Finding the biaxial strain in the (0001) plane that gives TiB2 (P6/mmm) a chosen mean nearest-neighbour distance

The aim is to find the biaxial strain in the (0001) plane at which TiB2 (P6/mmm) has a mean nearest-neighbour distance of 1.949 Å, to within 0.002 Å. Each trial setting is calculated with PBEsol using the unnamed plane-wave code. Runs are available at -1, 0, +1 and +2 % and at no other settings.

We begin at +1 % and obtain 1.962 Å. The value obtained so far is too high. Since stretching a crystal usually moves its atoms apart, the next run uses -1 %, which gives 1.934 Å. A straight line through the last two runs reaches the target at about +0.1 %. The nearest available setting is 0 %, which gives 1.948 Å. This is within the tolerance, so the search is complete.